I searched for the pressure at which the density of SiGe2SnO8 (Imm2) comes to 6.31 g/cm³, with a tolerance of 0.01 g/cm³, running LDA in GPAW 26.7.0. Keep in mind that I can only compute at 0, 4, 8 and 12 GPa.

First I tried 4 GPa. That gives 6.23 g/cm³.

So far the value is too low. We know that pressure raises the density, so the next setting I tried was 8 GPa. It gave 6.32 g/cm³. This is close enough to 6.31 g/cm³, so no further runs were needed.